# Screening crystals that contain rubidium for a given volume per atom

We search 13 crystals that contain rubidium for a volume per atom of 21.2 Å³, allowing 0.9 Å³. The volume per atom of each candidate is computed separately with PBEsol in the unnamed code.

The following table gives the known mean atomic mass for all candidates.

| candidate | structure | mean atomic mass (u) |
|---|---|---|
| Rb2CuAuO2 | C2/m | 77.2 |
| RbKAg8Te3Se3 | Pmm2 | 100.5 |
| Rb2KF3 | C2/c | 44.5 |
| RbKNb2O6 | R3m | 40.6 |
| CsRb3F4 | Pm-3m | 58.2 |
| RbKBi2F8 | P2/m | 57.9 |
| RbInTe2 | I4/mcm | 113.9 |
| Rb3W2Cl9 | P6_3/mmc | 67.4 |
| RbAlCuN2 | P-4m2 | 40.8 |
| CsRbTi4P2C2 | I4mm | 49.6 |
| Rb2SnI6 | Fm-3m | 116.8 |
| CsRbPb2Cl6 | Pmn2_1 | 84.5 |
| Rb2Pb2IBr2Cl3 | Pmm2 | 97.8 |

For crystals that contain rubidium, earlier results link a higher mean atomic mass to a larger volume per atom in most cases. Candidates are picked with this in mind.

1. First, RbKAg8Te3Se3: the result is 24.8 Å³.
2. This is too high, so the next candidate has a lower mean atomic mass: CsRbPb2Cl6, with 84.5 u. It gives 31.4 Å³.
3. Contrary to the rule of thumb, the result for CsRbPb2Cl6 is further from the target. So the mean atomic mass does not fully determine the outcome. The search goes on. Since the value is above the target, we turn to CsRbTi4P2C2, with a lower mean atomic mass of 49.6 u. It returns 23.2 Å³.
4. A straight line through the last two results puts the target at a mean atomic mass of about 41.1 u. Of the remaining candidates, RbAlCuN2 comes nearest (40.8 u), and it gives 16.5 Å³.
5. A linear estimate from the last two results gives a mean atomic mass of about 47.0 u. The closest remaining candidate is Rb2KF3, at 44.5 u, which yields 21.0 Å³.

That meets the target of 21.2 Å³ within the tolerance. The search ends here, after five runs.